At which biaxial strain in the (0001) plane does the density of Si3Ge3N8 (R3) reach 4.66 g/cm³, within 0.01 g/cm³? We answer this with PBEsol calculations in VASP. Runs can be performed at -1.5, -0.75, 0, +0.75 and +1.5 %, but not at any intermediate setting.

Starting at 0 %, we obtain 4.71 g/cm³. Because stretching a crystal usually lowers its density, a value that is too high points toward +1.5 %. That run gives 4.61 g/cm³. By a linear estimate the target lies near +0.75 %. The nearest setting we can use is +0.75 %, which gives 4.66 g/cm³. This is within the tolerance, so the search ends here after three runs.

Below is a summary of every run so far, listed in the order they were done.

| strain (%) | density (g/cm³) |
|---|---|
| 0 | 4.71 |
| 1.5 | 4.61 |
| 0.75 | 4.66 |